Candidates: 12 crystals of space group P-43m. The elastic constant C44 of each is calculated in turn with PBEsol in GPAW until one reaches 54.42 GPa within 5.00 GPa. Formation energy for each candidate, from earlier calculations:

```
candidate   formation energy (eV/atom)
Li3NbS4                         -1.130
Ge3C5                            0.679
TiSi3Ge4                         0.249
Si3Sn5                           0.127
Ga4SbAs3                        -0.240
Si3Ge4Sn                         0.059
Ba4GeBr4                        -1.563
Ge5C3                            0.597
Al4SbAs3                        -0.329
Zn4Te3Se                        -0.453
Ge7Sn                            0.027
BaLi3GaTe4                      -0.680
```

Earlier results for crystals of space group P-43m show that a higher formation energy mostly goes with a higher elastic constant C44. This guides the choice among crystals of space group P-43m.

1. First run: Al4SbAs3, giving 46.47 GPa.
2. The last value is too low. Moving to a higher formation energy, the next candidate is Ga4SbAs3, with -0.240 eV/atom. It gives 45.70 GPa.
3. Contrary to expectation, the result for Ga4SbAs3 moved away from the target. This shows that the formation energy does not account for everything. The search continues from here. To raise the value, a crystal with a higher formation energy is taken: Ge7Sn, at 0.027 eV/atom. Its result is 49.85 GPa.

This crystal is the one sought. The search is complete.